### Pt2Si (I4/mmm): setting the volume per atom by means of biaxial strain in the (100) plane

This section describes a search for the biaxial strain in the (100) plane that brings the volume per atom of Pt2Si (I4/mmm) to 15.57 Å³, within 0.02 Å³. All runs use r2SCAN+D3(BJ)-ATM+SOC in the unnamed plane-wave code. Calculations are available only at the following settings: 0, +1.2, +2.4 and +3.6 %.

An initial calculation at +3.6 % yields 15.68 Å³.

With the value too high, the relation that stretching a crystal usually gives it more volume determines the side on which to continue. The run at +2.4 % returns 15.57 Å³.

As this lies within the tolerance, the search terminates here.